Which biaxial strain in the (001) plane yields the wanted c-axis lattice thermal conductivity at 300 K for Mg4ZnO5 (I4/mmm)

Runs with PET-OMat-S+D3(BJ) in UPET search for the biaxial strain in the (001) plane that brings the c-axis lattice thermal conductivity at 300 K of Mg4ZnO5 (I4/mmm) to 12.8 W/(m K), within 0.2 W/(m K). Runs are possible only at -1.2, 0, +1.2 and +2.4 %.

The first run, at +2.4 %, gives 11.4 W/(m K). Already at an end of the range, the first run gave a value that is too low. That leaves settings on one side only. Next is +1.2 %, which gives 12.8 W/(m K). Here the search ends, since the result is within the tolerance.